Which biaxial strain in the (111) plane brings MgO (rock salt) to the wanted minimum direct gap

Here is how I looked for the biaxial strain in the (111) plane that brings the minimum direct gap of MgO (rock salt) to 3.961 eV, within 0.030 eV. All runs used PBE in SIESTA 5.4.2. Runs are possible at -1.6, -0.8, 0, +0.8 and +1.6 % and at no setting in between.

Starting at 0 %, the calculation gave 4.244 eV. Too high, but with only one run I couldn't tell which way to move. A second run at -0.8 % gave 4.344 eV. A straight line through the last two runs reaches the target at about +2.26 %. The nearest setting available is +1.6 %, which gave 3.898 eV. The results at 0 % and +1.6 % bracket the target, so +0.8 % came next. That gave 4.069 eV. Neither of the adjacent settings +0.8 % and +1.6 % gets within the tolerance, although 3.961 eV lies between what they give. The best of them is +1.6 %, with 3.898 eV. By linear interpolation the target would be reached at about +1.31 %, which is not one of the available settings.